Using VASP and r2SCAN, we sought the strain along [001] under uniaxial stress at which the density of AlGaIn2Sb2As2 (Cm) comes to 5.171 g/cm³, with a tolerance of 0.004 g/cm³. No setting other than -1.6, -0.8, 0, +0.8 and +1.6 % can be run.

First result: 5.212 g/cm³, at 0 %. The current value is too high. Stretching a crystal usually lowers its density, so +1.6 % is the next choice, and it gives 5.170 g/cm³. That is within tolerance, so no further run is needed. The search took two runs. Between the runs, an interpolation puts exactly 5.171 g/cm³ near +1.562 %.